I looked for a crystal among 12 crystals that contain cobalt whose volume per atom is 12.19 Å³, allowing 0.20 Å³ either way, using PBEsol in VASP 6.6.1 on one candidate at a time.

Below are the candidates with their known mean atomic mass.

```json
[
  {"candidate": "Mn3Co3Sn2", "structure": "P-4m2", "mean atomic mass (u)": 72.38},
  {"candidate": "TiNbAl2Co2Pt2", "structure": "Pmmm", "mean atomic mass (u)": 87.85},
  {"candidate": "Fe5Co2NiPt2", "structure": "P4/mmm", "mean atomic mass (u)": 84.59},
  {"candidate": "TiAl4Co2", "structure": "Cm", "mean atomic mass (u)": 39.09},
  {"candidate": "Co3Mo", "structure": "Cu3Au type", "mean atomic mass (u)": 68.19},
  {"candidate": "FeCo2Pd3", "structure": "Cm", "mean atomic mass (u)": 82.16},
  {"candidate": "Fe5CoNi2B8", "structure": "Pm", "mean atomic mass (u)": 33.88},
  {"candidate": "TaCoRhRu", "structure": "Pmmm", "mean atomic mass (u)": 110.97},
  {"candidate": "Fe2CoNi2Pt3", "structure": "Cmmm", "mean atomic mass (u)": 109.16},
  {"candidate": "MgCoTe4", "structure": "P2_1/c", "mean atomic mass (u)": 98.94},
  {"candidate": "Fe3CoNi3", "structure": "Imm2", "mean atomic mass (u)": 57.51},
  {"candidate": "CoPdSi2Ge2", "structure": "R-3m", "mean atomic mass (u)": 61.13}
]
```

The choice is guided by earlier results for crystals that contain cobalt, where a higher mean atomic mass has mostly come with a larger volume per atom.

1. For CoPdSi2Ge2, the first candidate, I get 15.03 Å³.
2. The result is too high. Next is TiAl4Co2, whose mean atomic mass is lower at 39.09 u, and it gives 13.26 Å³.
3. To bring the value down I go to a lower mean atomic mass: Fe5CoNi2B8 at 33.88 u gives 7.68 Å³.

The search did not reach 12.19 Å³. Based on what I have computed and on the rule behind the search, the mean atomic mass should be somewhere between 33.88 u and 39.09 u. None of the untested candidates lies in that range. My closest result is 13.26 Å³, which I obtained for TiAl4Co2.